The question is at which strain along [1-100] under uniaxial stress the volume per atom of NbIr6Mo (P-6m2) comes to 14.73 Å³, within 0.01 Å³. It is settled by PET-MAD-S 1.6 calculations run in UPET 0.3.1. Possible settings: 0, +0.8, +1.6 and +2.4 % only.

A first calculation at +2.4 % yields 14.88 Å³.

Current result too high, and stretching a crystal usually gives it more volume, so the search moves to +0.8 %. Result: 14.74 Å³. Close enough to 14.73 Å³, and the search stops here.